## Finding the share of Ge replaced by C that gives SiGe2Sn (R3m) a chosen volume per atom

For SiGe2Sn (R3m), the question is which share of Ge replaced by C brings the volume per atom to 18.6 Å³ within 0.6 Å³. Calculations with PBE in VASP 6.6.1 were used to find out. In practice, runs were possible at the following settings and no others: 0, 25, 50, 75 and 100 %.

I started at 0 %, which gives 25.8 Å³. The first run used the setting at one end of the available range, and the value it gave was too high. This meant that only the settings on one side of it were left to try, so the next run used 25 %, which gave 22.3 Å³. A linear estimate from the last two runs puts the target at roughly 51 %, so the next run was at 50 %, the closest setting available. It gives 19.0 Å³. This is within the tolerance, so the search ended here.